## Setting the band gap of Al2GaIn2P5 (Cm) by varying the biaxial strain in the (001) plane

The task is to find the biaxial strain in the (001) plane at which Al2GaIn2P5 (Cm) has a band gap of 1.594 eV, to within 0.020 eV. Each run uses AM05 in SIESTA 5.4.2. The structures used here come from an earlier relaxation with PBE. Runs can only be done at -3, -2, -1 and 0 %. Nothing in between is available.

The first run, at -3 %, gives 1.243 eV.

Run 1 was at an end of the available range. The value was too low. The search continues on the one remaining side. Setting -2 % gives 1.379 eV.

From a linear estimate through the last two points, the target lies near -0.4 %. The closest available setting, 0 %, yields 1.602 eV.

That is close enough to the target of 1.594 eV, so the search stops here after three runs.